This search varies the pressure for SrZrO3 (cubic perovskite). The target lattice parameter a is 4.121 Å, within 0.003 Å. Each run is a calculation with rigid-ion Morse in LAMMPS. Calculations can be done at 0, 2.5, 5 and 7.5 GPa and at no other setting.

The search starts at 7.5 GPa. The result is 4.107 Å.

Result so far: too low. From physics, pressure usually shortens the lattice parameters. The search therefore continues with 2.5 GPa, which gives 4.140 Å.

A straight line through the last two runs reaches the target at about 5.4 GPa. The nearest available setting is 5 GPa. It gives 4.123 Å.

This is close enough. The search stops.

Each run described above appears in the table, in the order in which it was made.

| pressure (GPa) | a (Å) |
|---|---|
| 7.5 | 4.107 |
| 2.5 | 4.140 |
| 5 | 4.123 |